This example searches among 14 crystals of three elements. The goal is a Young's modulus of 316.23 GPa, within 20.00 GPa. Each run calculates one candidate with PET-OMat-S in UPET 0.3.1.

Start with what is known. Earlier calculations give the following mean nearest-neighbour distances for the candidates.

```
candidate  structure  mean nearest-neighbour distance (Å)
Ga2TlSb3       I-4m2                                2.746
In3Co2Ni       P-3m1                                2.707
V5W2N7         P-6m2                                2.098
Hf4TlSn2        Cmmm                                2.887
WMoO6            P-1                                1.813
Ga2Fe9Si      I4/mmm                                2.454
Sc4GaN5         C2/m                                2.221
V4C3N          Pm-3m                                2.076
GaTlTe2       I4/mcm                                2.883
CaAg3Pt2      P6/mmm                                2.827
B4AsP3         I-42m                                1.981
Co4Ni3Cu       P-4m2                                2.463
Sc4AlN5         R-3m                                2.208
HfNb2Si6        C222                                2.599
```

Earlier results for crystals of three elements show that those with a larger mean nearest-neighbour distance mostly have a lower Young's modulus. We use this to choose the next candidate. First we calculate In3Co2Ni. This gives 108.29 GPa. The result lies below the target. So we turn to Sc4GaN5, which has a smaller mean nearest-neighbour distance of 2.221 Å. Its value is 305.23 GPa. So this is the crystal we wanted. The search took two runs.